For ZnHgSnS4 (I-4), we search for the share of S replaced by Se that brings the transverse speed of sound to 1.69 km/s, accepting any result within 0.01 km/s. All runs use PET-OMAD-S in UPET 0.3.1. Runs are available at 25, 50, 75 and 100 % and at no other settings.

Starting at 50 %, we get a result of 1.75 km/s. Since the result is above the target and one run gives no direction, we add a run at 25 %, which yields 1.79 km/s. The direction was wrong. A run at 75 %, on the other side, yields 1.70 km/s. That is within the tolerance, and the search stops here, after three runs in total.